Search for a specified mean nearest-neighbour distance among crystals of 5 elements

The task is to identify which of 14 crystals of 5 elements has a mean nearest-neighbour distance of 2.29 Å, within 0.03 Å. The mean nearest-neighbour distance is calculated for one candidate at a time with PET-OMat-S in UPET 0.3.1. Known values of the mean atomic mass for the candidates are as follows.

```
candidate,structure,mean atomic mass (u)
Cs2CdPbBr5Cl,P4/mmm,102.0
Li2CuTeS3I,Cm,53.5
HfTiNbMoO8,P2,45.3
Mg4CoNiIr10B4,P4/m,109.0
V3MnFe4Co4Si4,P-43m,48.7
Si3Ge2SnPb2C4,P1,67.6
CsPbHCO3,P-6m2,57.3
HfTiNbVN4,P2/m,53.3
AlGa3InSb4As,Cm,91.3
Na3MnAsCO7,P2_1/m,24.8
VMn3Fe4Co4Si4,P-43m,49.2
Al3GaInBP6,Cm,38.5
Sc6Al4GaInN12,P-1,30.4
Al6Ag2As3PTe4,Fmm2,71.5
```

Earlier results for crystals of 5 elements show that those with a higher mean atomic mass mostly have a larger mean nearest-neighbour distance. This guides the choice of the next candidate.

The first candidate is V3MnFe4Co4Si4, whose mean nearest-neighbour distance comes out as 2.43 Å. With the result too high, a candidate with a lower mean atomic mass is selected, namely Al3GaInBP6 at 38.5 u. It yields 2.27 Å. The target is met by Al3GaInBP6, at 2.27 Å. In total, two runs were required.